At what thickness of a hydrogen-capped film with (110) faces is the electron affinity of SnC (zinc blende) equal to 2.676 eV, within 0.020 eV? We settle this with r2SCAN calculations in GPAW 26.7.0. Only the settings 5.4, 7.2, 9 and 10.8 Å can actually be computed here.

We start at 5.4 Å and get 2.226 eV. We started at the edge of the range and landed too low. From here the search can only go one way, so we try 7.2 Å. This gives 2.243 eV. Still short of the target, so we push on to 9 Å, which gives 2.564 eV. Right direction, too small a step. Going on to 10.8 Å gives 2.665 eV. That is within the tolerance, so the search ends here after four runs.